We search among 10 films that contain gallium for a crystal with an ionisation energy of 5.46 eV, within 0.02 eV. We calculate the ionisation energy for one candidate at a time with MS2 in GPAW. We relax all crystal structures with PBEsol before these calculations. Earlier calculations give the following values of band gap for the candidates.

```
candidate        crystal structure                     film  band gap (eV)
Al2Ga5N7(110)                    –  11 Å, Al at the surface          1.854
GaAlAs2(010)                    Cm                    4.0 Å          1.940
GaCuSe2(110)                 I-42d                    5.9 Å          0.672
Ga5In2N7(110)                    –  11 Å, In at the surface          0.349
Ga2PN(11-20)                   R3m                    5.3 Å          0.946
GaP(10-10)                wurtzite                   13.3 Å          1.604
GaIn3As2P2(010)                 Cm                    6.2 Å          0.543
GaAs(110)              zinc blende                   22.0 Å          0.990
AlGaAsP(010)                Pmc2_1                   20.4 Å          1.325
Al2Ga2GeO8(001)               C2/m                   15.2 Å          1.779
```

The choice follows a trend from earlier results: among films that contain gallium, a larger band gap mostly comes with a higher ionisation energy.

Our first calculation, for GaAs(110), gives 5.09 eV. To bring the value up, we move to AlGaAsP(010), which has a larger band gap (1.325 eV). Its result is 5.42 eV. A larger band gap should raise the result, so we calculate GaP(10-10), with 1.604 eV, and find 5.45 eV. With this result inside the tolerance, the search identifies this crystal and concludes after three runs.